Finding a chosen change in volume per atom among bismuth-doped crystals

This entry searches 13 bismuth-doped crystals for one with a change in volume per atom of 5.4 %, within 0.3 %. Each candidate is calculated in turn with PBEsol in Quantum ESPRESSO. The table below lists the distance to the site's neighbours of each candidate, taken from earlier calculations.

| candidate | crystal structure | defect | mean distance to neighbours (Å) |
|---|---|---|---|
| Ti3CrN4 | Pm-3m | Bi-doped, cell of 32 atoms | 2.2697 |
| ZrHfTiN3 | P3m1 | Bi-doped, cell of 24 atoms | 2.3437 |
| TiC | rock salt | Bi-doped, cell of 32 atoms | 2.2858 |
| InN | wurtzite | Bi-doped, cell of 36 atoms | 2.3072 |
| Si3GeO8 | Immm | Bi-doped, cell of 36 atoms | 2.1004 |
| Ta6Ni16Si7 | Fm-3m | Bi-doped, cell of 29 atoms | 2.4298 |
| Zr2TaNbN4 | Pmm2 | Bi-doped, cell of 32 atoms | 2.3952 |
| Sc5Pb3 | P6_3/mcm | Bi-doped, cell of 32 atoms | 3.1706 |
| TaW2MoN4 | P-3m1 | Bi-doped, cell of 32 atoms | 2.4663 |
| PtSn | NiAs type | Bi-doped, cell of 32 atoms | 2.8164 |
| Ti4C3N | Pm-3m | Bi-doped, cell of 32 atoms | 2.2932 |
| TiWN2 | P-6m2 | Bi-doped, cell of 36 atoms | 2.3648 |
| HfNbO4 | P-4m2 | Bi-doped, cell of 24 atoms | 2.4105 |

Earlier results for bismuth-doped crystals show that those with a larger distance to the site's neighbours mostly have a smaller change in volume per atom, which helps guide the choice.

1. The first crystal calculated is Bi-doped TaW2MoN4. Its change in volume per atom is 3.3 %.
2. Since the result is below the target, a crystal with a smaller distance to the site's neighbours comes next. Bi-doped Ti3CrN4, at 2.2697 Å, gives 5.3 %.

That matches 5.4 % within the tolerance, so this crystal is the one sought, found after two runs.